This section locates, by HSE06 calculations in PySCF 2.15.1, the biaxial strain in the (001) plane for which the minimum direct gap of BaTiO3 (P4mm) equals 3.539 eV within 0.010 eV. Prior to these calculations, the structures were relaxed with PBEsol. Calculations are available only at -1, -0.5, 0, +0.5 and +1 %.

The calculation at 0 %, the starting point, gives 3.577 eV. Since the result exceeds the target and the direction of change is not yet known, a second run follows at -0.5 %, yielding 3.649 eV. The last step moved in the wrong direction, so the next run is at +0.5 %, on the other side. It gives 3.510 eV. Neither 0 % nor +0.5 % reaches 3.539 eV within the tolerance, although the two neighbouring settings bracket it. A linear fit through both results gives about +0.28 %. The best available setting is +0.5 %, with 3.510 eV.